### Setting the density of Ca4P2O (I4/mmm): a search over biaxial strain in the (110) plane

Ca4P2O (I4/mmm): the biaxial strain in the (110) plane is sought at which the density equals 2.552 g/cm³ within 0.004 g/cm³. Runs use rev-vdW-DF2 in CP2K 2026.2. The available settings are limited to 0, +0.75, +1.5 and +2.25 %.

Starting at 0 %, the calculation gives 2.608 g/cm³. The value is too high. Since stretching a crystal usually lowers its density, the next setting is +0.75 %, which gives 2.580 g/cm³. From a straight line through the two latest results, the target is expected near +1.50 %. At +1.5 %, the nearest setting available, the result is 2.553 g/cm³. This is within tolerance. The search ends.

The following table lists each of the runs above in the order in which they were carried out.

| strain (%) | density (g/cm³) |
|---|---|
| 0 | 2.608 |
| 0.75 | 2.580 |
| 1.5 | 2.553 |